## Setting pressure to reach a chosen mean nearest-neighbour distance in Si2Ge (Imma)

This brief records a search for the pressure that brings the mean nearest-neighbour distance of Si2Ge (Imma) to 2.3470 Å, to within 0.0020 Å, using LDA as implemented in VASP 6.6.1. Only the settings 0, 1.5, 3, 4.5 and 6 GPa are accessible to the calculations.

Starting at 6 GPa, the value obtained is 2.3135 Å. At this stage the result is too low. It is known that pressure usually brings the atoms closer together. The search therefore moves to 3 GPa, where the value is 2.3350 Å. On a linear estimate from the last two runs, about 1.3 GPa is required. The run at 1.5 GPa, closest to this, gives 2.3468 Å. The value is sufficiently close to the target of 2.3470 Å, and the search is complete after three runs.